We determine, through calculations with LDA in CP2K 2026.2, the shear strain between [100] and [001] at which the mean nearest-neighbour distance of Cr2In (I4/mmm) equals 2.4528 Å within 0.0030 Å. Because the runs could be performed only at 0, +1.8, +3.6 and +5.4 %, the search for the wanted value is restricted to these settings.

Starting at 0 %, the calculation returns 2.4905 Å. With the first run at a limit of the range and its value too high, the search could move in one direction only. It turned next to +3.6 %, and the result was 2.4522 Å.

This meets the target of 2.4528 Å within the tolerance, and the search stops. By interpolation between the runs, the setting for exactly 2.4528 Å is about +3.54 %.